The aim is to locate the share of Ba replaced by Sr for which the density of Ba5Ta2Nb2O15 (P-3m1) comes to 6.704 g/cm³ within 0.040 g/cm³, using SevenNet-l3i5+D3(BJ) in SevenNet. The calculations can only be done at 0, 40, 60, 80 and 100 %, not at values in between.

The first run, at 100 %, gives 6.277 g/cm³. The first run used the setting at the very end of the range, and its result was too low, so the search continued with the settings on the only side left, beginning with 60 %. It gave 6.565 g/cm³. A linear estimate from the last two results points to roughly 41 %. Running at 40 %, the nearest setting to that, gives 6.705 g/cm³. That falls within the tolerance, so no further runs are needed.